Find, with PBEsol in VASP 6.6.1, the biaxial strain in the (001) plane that gives SiO2 (Ima2) a volume per atom of 17.3 Å³ within 0.1 Å³. The available settings are -3.6, -2.4, -1.2 and 0 %, and no others.

First, at 0 %, the result is 18.2 Å³.

So far the value is too high, and stretching a crystal usually gives it more volume. This points to −1.2 %, giving 17.7 Å³.

A straight line through the last two runs reaches the target near −2.2 %. The nearest available setting, −2.4 %, gives 17.3 Å³.

This matches 17.3 Å³ within the tolerance. The search ends after three runs.

The table lists every run above in order of execution.

| strain (%) | volume per atom (Å³) |
|---|---|
| 0 | 18.2 |
| −1.2 | 17.7 |
| −2.4 | 17.3 |